**Screening of films that contain nitrogen for a target ionisation energy**

The question was which of 10 films that contain nitrogen would reach an ionisation energy of 7.0 eV, to within 0.1 eV. To answer it, the ionisation energy was calculated for one candidate after another with HSE06@PBE, using GPAW 26.7.0. For the geometry, structures that had previously been relaxed with PBE were used. From earlier calculations, the band gap of every candidate was already known. These values are listed below.

| candidate | crystal structure | film | band gap (eV) |
|---|---|---|---|
| AlBPN(11-20) | P3m1 | 11.1 Å | 2.3 |
| CsCSN(100) | – | 8 Å, S at the surface | 5.0 |
| Si3N4(0001) | P6_3/m | 7.3 Å | 3.3 |
| LiSiNO(100) | Pca2_1 | 7.9 Å | 4.9 |
| NaNO2(010) | Imm2 | 5.5 Å | 4.5 |
| AlB2N3(010) | Cm | 6.6 Å | 3.4 |
| TaNO(010) | P2_1/c | 5.1 Å | 1.8 |
| NbNO(110) | I4_1md | 9.7 Å | 3.0 |
| AlIn5N6(10-10) | P31m | 10.5 Å | 1.3 |
| MgGeN2(11-20) | P3m1 | 4.9 Å | 1.9 |

Among films that contain nitrogen, a larger band gap had mostly come with a higher ionisation energy in earlier results, so this trend was followed when picking candidates.

The first calculation was for MgGeN2(11-20), and the result was 6.1 eV. This was too low, so a crystal with a larger band gap was chosen next: NbNO(110), whose band gap was 3.0 eV. It gave 7.0 eV. Since this was close enough to 7.0 eV, this crystal was the one looked for and the search ended after two runs.